Here the question is which of 10 crystals of space group P-4m2 gives an effective electron mass of 0.146 mₑ. A deviation of 0.010 mₑ is allowed. The effective electron mass is calculated candidate by candidate, using PBE+D3(BJ) in CP2K 2026.2.

The band gap of every candidate is known from earlier calculations. Here they are.

| candidate | band gap (eV) |
|---|---|
| AlGa2InAs4 | 0.337 |
| InAlSb2 | 0.509 |
| B2PN | 0.536 |
| ZnCdTeSe | 0.597 |
| Al4As3P | 1.414 |
| Al2SbP | 0.633 |
| Cd6SeS5 | 0.929 |
| MgHgS2 | 1.085 |
| AlBP2 | 0.666 |
| Cs2Pb2I3Cl3 | 1.733 |

Earlier results for crystals of space group P-4m2 show a trend. Those with a larger band gap mostly have a larger effective electron mass. This guides the choice. Start with Cs2Pb2I3Cl3. The calculation gives 0.360 mₑ. That is too high. So the next crystal should have a smaller band gap. The choice is MgHgS2, with a band gap of 1.085 eV. It gives 0.146 mₑ. The search ends here. This crystal is the one sought.